Finding the wanted Debye temperature among crystals that contain lead

The question is which of 12 crystals that contain lead has a Debye temperature of 200 K, within 6 K. I calculate the Debye temperature with PET-OMAD-S in UPET 0.3.1, one candidate at a time. The mean atomic mass is known for all candidates, as listed below.

| candidate | mean atomic mass (u) |
|---|---|
| GeSn2Pb4C (P3m1) | 143.86 |
| WPbS4 (I4_1/a) | 86.55 |
| Si3SnPbC3 (Pm) | 55.77 |
| InRuPb (Imma) | 141.03 |
| Sn3PbSe4 (Pm-3m) | 109.90 |
| LaPdPb2 (P4/mmm) | 164.93 |
| Ge11Pb (P3m1) | 83.84 |
| Cu2HgPbSeS3 (Cc) | 88.75 |
| Cu2HgPbSeS3 (Cm) | 88.75 |
| InAg6Pb (P4/mmm) | 121.16 |
| AlPb3 (Cu3Au type) | 162.15 |
| PbCl2 (fluorite) | 92.70 |

Among crystals that contain lead, a higher mean atomic mass mostly goes with a lower Debye temperature, according to earlier results. That guides which candidate I try.

1. I start with Si3SnPbC3, which gives 295 K.
2. Since the result lies above the target, I pick Sn3PbSe4, whose mean atomic mass is higher at 109.90 u. It gives 199 K.

That is within the tolerance, so this is the crystal the search was for.